Calculations with PBEsol in VASP 6.6.1 were performed for one candidate at a time, to identify which of 12 crystals of space group Pm has a band gap of 0.32 eV within 0.07 eV. The formation energy of each candidate, taken from earlier calculations, is listed below.

| candidate | formation energy (eV/atom) |
|---|---|
| Fe3NiP4 | -0.716 |
| ZnAl2SnN4 | -0.730 |
| Co4Ni4Si5Ge3 | -0.517 |
| YAl4Ga4InN10 | -0.714 |
| Fe9NiPdPt | 0.046 |
| Sr4Ca4GeSn3 | -0.692 |
| BaSr2PbHF7 | -3.130 |
| Al7GaP8 | -0.548 |
| HfNiRu2Si4 | -0.522 |
| MnAl5Co2NiPt | -0.618 |
| MgCd7Te2Se2S4 | -0.600 |
| Sc6Al3InN10 | -1.571 |

Within crystals of space group Pm, earlier results link a higher formation energy to a smaller band gap in most cases. The candidates were chosen on this basis.

First, Co4Ni4Si5Ge3 was calculated. The result is 0.00 eV.

The result is too low. The next candidate, ZnAl2SnN4, has a lower formation energy (-0.730 eV/atom) and gives 0.78 eV.

Connecting the last two results by a straight line gives a formation energy of about -0.604 eV/atom for the target. The next candidate, MgCd7Te2Se2S4 (-0.600 eV/atom), gives 0.32 eV.

MgCd7Te2Se2S4 meets the target with 0.32 eV, after three runs.